**Ba3MgNb2O9 (P-3m1): setting the mean nearest-neighbour distance by pressure**

Calculations in UPET with PET-OMat-S are used here. They should find the pressure at which Ba3MgNb2O9 (P-3m1) reaches a mean nearest-neighbour distance of 2.159 Å, within 0.002 Å. For this search, the available settings are 0, 2.5, 5, 7.5 and 10 GPa. Values in between cannot be calculated.

At 0 GPa, the first run gives 2.196 Å. Our value is too high. Because pressure usually brings the atoms closer together, the search moves toward 2.5 GPa. That run gives 2.187 Å. The linear estimate from the last two runs is 10.3 GPa. Nearest to that is 10 GPa, which gives 2.160 Å. The result matches 2.159 Å within the tolerance. We stop here.